**Finding the biaxial strain in the (010) plane at which AlInB2N4 (Pm) reaches a target band gap**

The task is to find the biaxial strain in the (010) plane at which AlInB2N4 (Pm) has a band gap of 0.81 eV, to within 0.04 eV. Each run uses r2SCAN in VASP. Runs can only be done at 0, +1, +2 and +3 %. Nothing in between is available.

We start at 0 % and obtain 1.30 eV. With the first run at an extreme setting giving too high a value, there was only one way to go, and +1 % was run next, giving 1.06 eV. A straight line through the two latest runs crosses the target at about +2.0 %. The run at +2 %, nearest to this, gives 0.83 eV. This lies within the tolerance, and the search ends.